For Al2GaInO6 (R3), the biaxial strain in the (0001) plane giving a mean nearest-neighbour distance of 1.8823 Å within 0.0020 Å is located with PBE+D3(BJ) calculations in CP2K 2026.2. Runs exist for -3.6, -2.4, -1.2 and 0 % and for no other setting.

A first run at 0 % gives 1.9189 Å. The result is too high. It is known that stretching a crystal usually moves its atoms apart, which points to -1.2 %. The run at -1.2 % gives 1.9058 Å. A linear estimate from the last two runs puts the target at about -3.4 %. The nearest setting available is -3.6 %, which gives 1.8819 Å. This meets the target within tolerance, which ends the search.